### Screening crystals that contain strontium for a wanted mean nearest-neighbour distance

The task is to find, among 15 crystals that contain strontium, a crystal with a mean nearest-neighbour distance of 1.521 Å, to within 0.030 Å, calculating one candidate at a time with r2SCAN in VASP 6.6.1. Each candidate's mean atomic mass is already available, as listed here:

```
candidate            mean atomic mass (u)
BaSrTi2O6 (Imm2)                     41.7
SrCuO2 (Cmcm)                        45.8
SrGe2O5 (P-1)                        39.1
Sr2InSbO6 (P4/mmm)                   50.8
SrScSi4 (I-4m2)                      40.8
SrPd2Ge2 (I4/mmm)                    89.1
Sr2YFeO6 (Fm-3m)                     41.6
Sr4ZrTi3O12 (Pmmm)                   38.9
SrC6 (Pm-3m)                         22.8
Sr3VPO8 (R3m)                        36.4
SrEuZrHfO6 (F-43m)                   60.5
SrCd2Sb2 (P-3m1)                    111.2
SrLaTiFeO6 (F-43m)                   42.6
Sr2HfSnO6 (Fm-3m)                    56.8
Sr3Hf3In2C2 (P-4m2)                 105.2
```

Among earlier results for crystals that contain strontium, those with a higher mean atomic mass mostly have a larger mean nearest-neighbour distance, so that is what guides the choice here.

Our first pick is SrCuO2. It comes out at 2.043 Å. The result is too high, so a crystal with a lower mean atomic mass comes next: Sr3VPO8, with a mean atomic mass of 36.4 u. It gives 1.823 Å. The linear estimate from the last two results is a mean atomic mass of about 23.5 u. Of those left, SrC6 is nearest, with 22.8 u, and it comes out at 1.540 Å. This is the one we wanted, and the search ends after three runs.